### The pressure at which Mo2TeSe2S (P3m1) reaches the target minimum direct gap

For Mo2TeSe2S (P3m1), the minimum direct gap is to be brought to 1.153 eV, within 0.020 eV, by varying the pressure. Calculations with rSCAN in VASP supply the values. Relaxation of the structures was done separately, with PBE+D3(BJ), before the present calculations. The accessible settings are limited to 0, 2, 4, 6 and 8 GPa.

The search begins at 2 GPa, which gives 0.940 eV. The result lies below the target. To learn which way to move, a second run is made at 4 GPa. It gives 1.020 eV. By a linear estimate from the two most recent runs, the target lies at about 7.3 GPa. At 8 GPa, the nearest available setting, the result is 1.161 eV. With the target at 1.153 eV, the result falls within the tolerance. The search therefore stops.